A maximum zone-centre phonon frequency without LO shift of 766 cm⁻¹, within 30 cm⁻¹, is the target. The 12 candidates are crystals that contain lanthanum, and each is calculated individually with PET-OMAD-S in UPET. The table below lists the mean nearest-neighbour distance for each candidate. The values come from earlier calculations.

```
candidate	mean nearest-neighbour distance (Å)
LaMg4Si3 (P4/mmm)	2.69
LaYPt4Si4 (Cmmm)	2.57
LaS (rock salt)	2.91
La2ScTl9 (P-3m1)	3.27
La3Ta2N3O4 (I-4m2)	2.16
LaCo2Si2 (I4/mmm)	2.42
LaAg (CsCl type)	3.26
La3Ge2N3O4 (Immm)	2.11
LaNbO4 (C2/c)	1.98
La4LuSc3Si4 (C2/m)	2.96
La3Ga2TlPb3 (P3)	2.98
La2AlPtPb2 (Imm2)	2.87
```

Earlier results for crystals that contain lanthanum show that those with a larger mean nearest-neighbour distance mostly have a lower maximum zone-centre phonon frequency without LO shift. This guides the choice of candidates.

Beginning with LaCo2Si2, the calculated maximum zone-centre phonon frequency without LO shift is 391 cm⁻¹. Since the result is too low, LaNbO4 is chosen next for its smaller mean nearest-neighbour distance of 1.98 Å. It yields 760 cm⁻¹. This crystal is therefore the one that was sought.